This search looked among 13 crystals of four elements for one with a band gap of 2.15 eV, within 0.10 eV. Candidates were calculated one after another using GLLB-SC in GPAW. The structures used here had first been relaxed with HSE06.

The following table lists the mean atomic mass of each candidate, which was known before any calculation.

\begin{tabular}{lrr}
\hline
candidate & structure & mean atomic mass (u) \\
\hline
GaInAsP & Pmm2 & 72.6 \\
SrCa2PN & P4/mmm & 42.6 \\
Cd2Si2SbAs3 & C2 & 78.4 \\
Zn4SiSn3P8 & C2 & 55.8 \\
Ga4Si2SeS & I-4 & 55.8 \\
Si2GeSn3N8 & Cm & 42.6 \\
NaGa2AgTe4 & I-4 & 97.6 \\
Ca2SiSnP4 & I-4 & 43.9 \\
Ba2ZrTiO6 & Cmcm & 51.0 \\
CuCSN & R3m & 30.4 \\
Cd4SiGeO8 & P2/m & 48.5 \\
Cd2SiSnP4 & I-4 & 61.9 \\
Zn2GaCuTe4 & I-42m & 96.8 \\
\hline
\end{tabular}

In earlier results for crystals of four elements, those with a higher mean atomic mass mostly had a smaller band gap, and this trend guided the search. The first calculation, for Zn2GaCuTe4, gave a band gap of 1.34 eV. Since the value was too low, Cd2Si2SbAs3 was calculated next, as its mean atomic mass of 78.4 u was lower. The result was 0.92 eV. Against expectation from the mean atomic mass, the result for Cd2Si2SbAs3 moved away from the target. The search continued with other candidates. To raise the value, a lower mean atomic mass was needed. Zn4SiSn3P8, with a mean atomic mass of 55.8 u, came next and gave 2.07 eV. This crystal met the target of 2.15 eV and was therefore the one sought.